Using PBE in CP2K 2026.2, we determine at which strain along [1-100] under uniaxial stress the effective hole mass of ZrCdO3 (R3c) comes to 2.28 mₑ, within 0.01 mₑ. Before these calculations, the structures had been relaxed with another method, PBEsol. Keep in mind that runs exist only for -3, -1.5, 0, +1.5 and +3 %, so the answer must be one of these settings.

The first run, at 0 %, gives 2.32 mₑ.

The value is above the target. One run alone does not show the direction, so we try +3 % next and obtain 2.46 mₑ.

Drawing a straight line through the last two points gives about -0.9 % for the target. The nearest setting we can use is -1.5 %. It gives 2.28 mₑ.

The value is within the tolerance, which completes the search after three runs.